To find a crystal among 14 films that contain aluminium with an electron affinity of 5.10 eV to within 0.10 eV, sequential PBE calculations were carried out in the unnamed plane-wave code. Values of the band gap from earlier calculations were available for all candidates and are given below.

| candidate | crystal structure | film | band gap (eV) |
|---|---|---|---|
| Al2Ga3Sb5(11-20) | R3m | 4.4 Å | 1.135 |
| YAlO3(11-20) | R-3c | 8.0 Å | 3.880 |
| Al6As5P(010) | Cm | 6.0 Å | 0.408 |
| Al5As2P3(11-20) | R3m | 5.9 Å | 0.370 |
| Al2Ga2InAs2P3(010) | Cm | 4.0 Å | 1.901 |
| AlN(110) | zinc blende | 12.4 Å | 2.661 |
| GaAlP2(11-20) | R3m | 11.7 Å | 1.233 |
| Al3Ga3Sb2As4(010) | Cm | 12.5 Å | 0.653 |
| Al3AsN2(100) | Imm2 | 4.9 Å | 1.000 |
| AlGa2P3(010) | Imm2 | 11.7 Å | 1.182 |
| AlP(110) | zinc blende | 15.6 Å | 1.262 |
| ScAlIn2N4(11-20) | – | 7 Å, Al at the surface | 1.350 |
| ScAlO3(11-20) | R3c | 5.1 Å | 3.849 |
| Al2Ga2AsP3(010) | Cm | 7.9 Å | 1.298 |

Among films that contain aluminium, a larger band gap had mostly gone with a smaller electron affinity in earlier results, and this was used to select the next candidate.

We began with Al2Ga2AsP3(010), which gave 4.17 eV. This result was too low, so a crystal with a smaller band gap was taken next: Al5As2P3(11-20), with 0.370 eV, gave 5.08 eV. The search among crystals ended here, as this candidate matched the target within the tolerance.